## Finding the right share of W replaced by Mo for a chosen lattice parameter a in W2Te3Se (single layer)

For W2Te3Se (single layer), the aim is a lattice parameter a of 3.3558 Å, within 0.0020 Å. The question is what share of W replaced by Mo gets there, and PBEsol calculations in VASP answer it. The calculations can only be run at a fixed set of settings: 0, 25, 50, 75 and 100 %.

At 0 %, the starting point, the result is 3.3986 Å. With the first run at a limit of the range and its value too high, the remaining candidates all lie on one side. Trying 25 % next gives 3.3946 Å. The last step went the right way but not far enough, so the next run goes further, to 50 %. It gives 3.3913 Å.

Heading the right way but not yet there, the next calculation goes on to 75 %. It returns 3.3840 Å. Closer, but not close enough. Pushing on to 100 % gives 3.3546 Å. With that, the target of 3.3558 Å is met within the tolerance after five runs.